A search over the biaxial strain in the (001) plane for a target strain normal to the plane of Sr3HfTiO7 (I4mm)

Calculations with r2SCAN in VASP are used to find a biaxial strain in the (001) plane for Sr3HfTiO7 (I4mm). At that setting, the strain normal to the plane should equal 0.744 % within 0.100 %. Only the settings -2.4, -1.2, +1.2 and +2.4 % can be computed. Values between them are not available.

At +1.2 %, the starting point, the value is −0.701 %. So far the result is too low. It is known that a crystal that is stretched in a plane usually gets thinner across it. The search therefore moves to −2.4 %. The value there is 1.495 %.

A straight line through the two latest results suggests about −1.2 %. Since −1.2 % is the nearest setting, we run there. It gives 0.728 %. At −1.2 %, the result of 0.728 % is acceptable. The search is complete.